Screening crystals of space group Imm2 by maximum zone-centre phonon frequency without LO shift

In this exercise, the maximum zone-centre phonon frequency without LO shift of 12 crystals of space group Imm2 is calculated one at a time with PBEsol in GPAW until one comes within 20 cm⁻¹ of 454 cm⁻¹.

Before starting, look at the bulk modulus of the candidates, which earlier calculations provide:

\begin{tabular}{lr}
\hline
candidate & bulk modulus (GPa) \\
\hline
In3Sb2P & 50.3 \\
Zn2HgSeS2 & 67.9 \\
In2BSbAs2 & 63.1 \\
TaNbP2 & 211.7 \\
In3As2P & 60.1 \\
GaIn2Sb2As & 50.2 \\
In5SbAs4 & 53.7 \\
Mg3TeSeS & 46.3 \\
GaIn2Sb3 & 46.7 \\
Al2BSbAs2 & 80.1 \\
TaNbN2 & 351.7 \\
In3Sb2As & 47.7 \\
\hline
\end{tabular}

In earlier results for crystals of space group Imm2, crystals with a higher bulk modulus mostly show a higher maximum zone-centre phonon frequency without LO shift. That is the rule used here to select candidates.

The search begins with In5SbAs4, whose maximum zone-centre phonon frequency without LO shift is 220 cm⁻¹.

Since the result is too low, we pick a crystal with a higher bulk modulus, namely TaNbP2 (211.7 GPa), and get 400 cm⁻¹.

Too low. A higher bulk modulus is needed, so TaNbN2 (351.7 GPa) is next, giving 592 cm⁻¹.

Here the search comes to an end without finding a suitable crystal. Based on the results and on the rule used to choose candidates, a bulk modulus between 211.7 GPa and 351.7 GPa would be needed, but none of the untried candidates has one. For reference, the closest result was for TaNbP2, at 400 cm⁻¹.